### Finding the biaxial strain in the plane normal to [001] that gives GeSe (GeS type) a chosen band gap

At what biaxial strain in the plane normal to [001] does the band gap of GeSe (GeS type) reach 0.70 eV, within 0.01 eV? We answer this with calculations using PBE+D3(BJ) in the unnamed code. Only the following settings are available for runs: -2.32, 0, +0.24 and +2.8 %.

The run at +2.8 % comes first and gives 0.62 eV.

An initial calculation at the limit of the range gave a value below the target. Only settings in one direction are therefore left, and +0.24 % follows with 0.71 eV.

Since this is within the tolerance, the search is finished after two runs.

If we interpolate between the runs, we find that 0.70 eV itself would be reached near +0.524 %.